The surface energy of Sn (I4_1/amd) depends on the thickness of a film with (110) faces. We look for the setting that gives 0.722 J/m², within 0.002 J/m². Each run uses LDA in CP2K. We can run the calculation only at 4.1, 8.2, 12.4 and 16.5 Å.

Run one uses 4.1 Å and yields 0.625 J/m².

With the first run placed at the extreme end of the range and its result too low, the search could only move in one direction. 8.2 Å was therefore tried next, giving 0.721 J/m².

We are within the tolerance now, and the search stops after two runs.